The phonon-limited electron mobility at 300 K in the strained plane of InAlN2 (R-3m) should come to 1169.81 cm²/(V s), within 10.00 cm²/(V s). The question is which biaxial strain in the (0001) plane achieves this. Runs with PBEsol in Quantum ESPRESSO are used to find out. For the mobility, the bands were fitted to HSE06 in VASP, and the electron–phonon couplings come from a GGA in Quantum ESPRESSO. Settings are fixed in advance. They are -1, 0, +1 and +2 %, and runs are possible at these only.

The first run is at -1 %. It gives 876.29 cm²/(V s). Run one sat at the edge of the available settings. It came out too low. The remaining candidates all lie on one side. Next is +1 %. Its value is 1135.28 cm²/(V s). The target is still ahead in the same direction. The next setting is +2 %. It yields 1163.91 cm²/(V s). The result meets the target of 1169.81 cm²/(V s) within the tolerance. The search stops after three runs.

The table lists all runs described above. They appear in the order they were made.

| strain (%) | phonon-limited electron mobility at 300 K in the strained plane (cm²/(V s)) |
|---|---|
| -1 | 876.29 |
| 1 | 1135.28 |
| 2 | 1163.91 |